## A target Debye temperature among crystals that contain zirconium

Target: a Debye temperature of 445.98 K, with a tolerance of 10.00 K. Candidates: 13 crystals that contain zirconium. Each is calculated in turn with PET-OMAD-S in UPET.

For each candidate, the mean nearest-neighbour distance from earlier calculations is listed here.

```
candidate              mean nearest-neighbour distance (Å)
ZrHf3Si4 (Pm)                                       2.5742
ZrHfIn2 (P2_1/m)                                    2.8422
ZrSnO4 (P2_1/c)                                     2.0684
ZrTiCN (P4/mmm)                                     2.2121
ZrAlWC (P-6m2)                                      2.3460
ZrW2 (cubic Laves)                                  2.8348
ZrPtSi (Pnma)                                       2.5633
Zr2HfCN2 (I4/mmm)                                   2.2747
ZrHf4N5 (Immm)                                      2.2367
ZrGaNi2 (Heusler)                                   2.6125
ZrHfN2 (P3m1)                                       2.2521
ZrPdGe (half-Heusler)                               2.6376
ZrO2 (P2_1/c)                                       2.0814
```

For crystals that contain zirconium, earlier results show that the Debye temperature is mostly lower where the mean nearest-neighbour distance is larger. We let this guide the search.

First up is ZrHf3Si4, which gives 398.04 K. Because the result is too low, ZrAlWC is calculated next. Its mean nearest-neighbour distance of 2.3460 Å is smaller, and it yields 452.03 K. That matches the target within the tolerance. This crystal is the one we were looking for.